Which strain along [11-20] under uniaxial stress gives WN (WC type) a minimum optical phonon frequency of 474.6 cm⁻¹, within 0.8 cm⁻¹? Runs with MACE-MPA-0 in MACE 0.3.16 are used to find it. Runs are available only at -1.5, -0.75, 0, +0.75 and +1.5 %.

The search starts at 0 %. The result is 468.9 cm⁻¹.

The value is below the target. The direction is not yet known. A second run at −1.5 % gives 474.8 cm⁻¹. This value lies close enough to the target of 474.6 cm⁻¹. The search is complete.